At which pressure does the lattice parameter c of TiS2 (I-42d) come to 9.928 Å, within 0.001 Å? This is found out here by a series of calculations with PBEsol, carried out in VASP 6.6.1. Runs are restricted to a fixed set of settings, namely 0, 0.5, 1 and 1.5 GPa.

A value of 9.956 Å is found in the first run, which is made at 0 GPa. So far the result is too high. It is known that pressure usually shortens the lattice parameters. Accordingly, 1 GPa is tried next, and 9.943 Å is obtained. The direction of the last step was correct, but a larger change is needed. The calculation is therefore repeated at 1.5 GPa, and 9.928 Å is found. This is within the tolerance, so the search is complete.